### The strain along [0001] under uniaxial stress at which YAlO3 (R32) reaches a chosen birefringence

At which strain along [0001] under uniaxial stress does YAlO3 (R32) have a birefringence of -0.0909, within 0.0008? To find out, we run PBEsol calculations in VASP at several settings. Here the available settings are -3, -2, -1 and 0 %, and results exist for no others.

We begin at 0 % and obtain -0.0806. We started at one end of the available settings, and the value there is too high. Only the settings on the opposite side can help, so the next run uses -2 % and yields -0.0911. The result agrees with -0.0909 to within the tolerance, and no further runs are needed.